**A target band gap among crystals that contain gallium**

This search runs through 12 crystals that contain gallium one by one. It stops at a band gap of 0.92 eV, within 0.05 eV. All calculations use HSE06@PBE in GPAW. The geometries are PBE+D3(BJ)-relaxed. For every candidate, the mean atomic mass is already known:

| candidate | mean atomic mass (u) |
|---|---|
| Ga8Te3Se3S2 (Pm) | 77.6 |
| AlGa4In3Se8 (P3m1) | 80.1 |
| GaIn3TeSe2S (P31m) | 91.5 |
| Ga3In3Te2Se4 (Cm) | 93.7 |
| GaInBiCl (P6_3mc) | 107.2 |
| Ga3In9TeSe9S2 (P31m) | 89.4 |
| GaIn5Te2Se4 (Cm) | 101.2 |
| Ga4PN3 (P-6m2) | 44.0 |
| LiGaNCl (R3m) | 31.5 |
| Al2GaSe2S (Cm) | 52.3 |
| GaTe (P-6m2) | 98.7 |
| Al2GaInSe6 (Cm) | 71.2 |

Among crystals that contain gallium, a higher mean atomic mass mostly goes with a smaller band gap. Earlier results show this. The choice of candidate follows it.

The opening candidate, Al2GaSe2S, yields 1.89 eV. That is too high. The next candidate has a higher mean atomic mass: AlGa4In3Se8, at 80.1 u. It gives 1.30 eV. Fitting a straight line to the last two points gives a mean atomic mass of about 98.0 u. GaTe, at 98.7 u, is the nearest match left. It yields 0.67 eV. A straight line through the last two results points to a mean atomic mass of roughly 91.3 u. Among those left, GaIn3TeSe2S is nearest with 91.5 u. Its result is 1.00 eV. By a linear estimate, the target lies near a mean atomic mass of 93.2 u. The next candidate is Ga3In3Te2Se4 (93.7 u), the closest left. It gives 0.97 eV. The result matches 0.92 eV. This crystal is the answer.